### Which of the crystals of four elements reaches the wanted minimum direct gap?

This report follows a search among 11 crystals of four elements. The target is a minimum direct gap of 2.5 eV within 0.2 eV, and we calculate each candidate with HSE06@PBE in GPAW. A relaxation with LDA provides the crystal structures for these calculations.

Each candidate comes with a known mean atomic mass, listed below.

| candidate | mean atomic mass (u) |
|---|---|
| ZnAlInS4 (I-4) | 47.92 |
| Bi3SbTe5Se (Cm) | 146.57 |
| K2TaNbO6 (Fm-3m) | 44.80 |
| Si4GePbN8 (R3m) | 36.02 |
| Ba2HfPbO6 (P4/mmm) | 75.63 |
| CaHfO2F2 (R3m) | 48.09 |
| Al2GaInO6 (R3) | 33.45 |
| Ba2TaAlO6 (P4/mmm) | 57.86 |
| HfGeSn2O8 (Cmm2) | 51.38 |
| LuYAl2O6 (I-42m) | 41.38 |
| AlIn2AsP2 (Imm2) | 65.58 |

For crystals of four elements, earlier results show that the minimum direct gap mostly falls as the mean atomic mass rises, with a higher mean atomic mass giving a smaller minimum direct gap. This steers the search.

Our first calculation, for CaHfO2F2, yields a minimum direct gap of 7.7 eV. We are above the target and move to a higher mean atomic mass: Bi3SbTe5Se, at 146.57 u, yields 0.3 eV. We are below the target and move to a lower mean atomic mass: Ba2HfPbO6, at 75.63 u, yields 2.5 eV. This crystal is the one the search looks for, so it ends here.